# Finding a crystal with a wanted minimum direct gap among crystals of space group Immm

In this example, the question is which of 9 crystals of space group Immm has a minimum direct gap of 1.432 eV, within 0.020 eV. We calculate the minimum direct gap for one candidate at a time, using RPBE in SIESTA 5.4.2.

Earlier calculations give the volume per atom of each candidate, listed in the table below.

| candidate | volume per atom (Å³) |
|---|---|
| HfTiSi2O8 | 10.07 |
| HfSi2GeO8 | 9.95 |
| La3Ti2N3O4 | 13.85 |
| La3Sn2N3O4 | 15.55 |
| La3Si2N3O4 | 12.40 |
| ZrHfSi2O8 | 10.67 |
| Li2PdO2 | 11.14 |
| Sc2InN3 | 12.35 |
| HfSi2SnO8 | 10.60 |

Here a trend helps: among crystals of space group Immm, a larger volume per atom mostly goes with a smaller minimum direct gap, according to earlier results. This guides which candidate to try next.

As a first try, La3Ti2N3O4 gives 1.082 eV. That falls short, so the next candidate is Li2PdO2, with a smaller volume per atom of 11.14 Å³. Its result is 1.608 eV. Next, we draw a straight line through the last two results. It meets the target near a volume per atom of 12.05 Å³, so we take Sc2InN3, the closest remaining candidate at 12.35 Å³, and get 1.655 eV. Here Sc2InN3 breaks the rule of thumb, since its result lies further from the target. This shows that volume per atom is not everything, so we keep searching. Because the result is too high, we choose La3Si2N3O4, whose volume per atom of 12.40 Å³ is larger. Its result is 1.438 eV. This time La3Si2N3O4 gives 1.438 eV, which is within the tolerance. We can stop after four runs.